### Control of the change in volume per atom of Ba2SrO3 (Cmcm) by the pressure

To find where the change in volume per atom of Ba2SrO3 (Cmcm) equals -6.5 % within 0.3 %, we vary the pressure and calculate each setting with rigid-ion Morse in LAMMPS. We compute this quantity only at 1.5, 3, 4.5 and 6 GPa.

We start at 6 GPa and obtain -8.0 %.

Because the first run sits at an extreme setting and its value falls short of the target, every remaining candidate lies on one side. The next run uses 3 GPa and yields -4.5 %.

From a linear estimate, the target lies at about 4.7 GPa. The nearest setting we can use is 4.5 GPa, and it yields -6.3 %.

With this value inside the tolerance around the target of -6.5 %, the search concludes.